How the strain along [11-20] under uniaxial stress can be chosen to give FeBr2 (CdI2 type) a required transverse strain

We wish to determine the strain along [11-20] under uniaxial stress that brings the transverse strain of FeBr2 (CdI2 type) to −0.23 %, to within 0.05 %. The calculations are made in VASP with rev-vdW-DF2. In the present case, a calculation can be run at -2, -1, +1 and +2 % only.

At +2 %, the calculated value is −0.51 %.

The value so far is too low. We know that a crystal that is stretched in one direction usually shrinks across it, so the next setting to try is −1 %. It gives 0.25 %.

A straight line through the last two results reaches the target at about +0.9 %. The nearest available setting is +1 %, which gives −0.25 %.

This is within the tolerance of the target, so the search ends here after three runs.